The band gap of Al2SeS (P-6m2) and the biaxial strain in the (0001) plane needed to reach a given value

Our aim is to find the biaxial strain in the (0001) plane at which Al2SeS (P-6m2) has a band gap of 1.30 eV, within 0.01 eV. To this end we carry out a series of PBE+D3(BJ) calculations in VASP 6.6.1. The calculations, however, can be carried out only at -2.25, -1.5, -0.75 and 0 %, so any answer has to come from among these settings.

At -2.25 %, the first calculation gives a value of 1.35 eV.

A value that is too high at an end of the range tells us which way to go, since settings exist on one side only. The next step is -1.5 %, and this run gives 1.30 eV.

This meets the target of 1.30 eV within the tolerance, which brings the search to an end.